The goal is the biaxial strain in the (010) plane at which Pb2TeSe (Pm) has an in-plane stress of 1.4 GPa, to within 0.2 GPa. Each run uses PBE in VASP. Runs are possible only at -3, -1.5, +1.5 and +3 %.

At -1.5 %, the result is -1.1 GPa. The result is too low, and more stretching needs more tensile stress. So +3 % is the next setting. It yields 1.4 GPa. The target is 1.4 GPa, and this result lies within the tolerance. We stop here.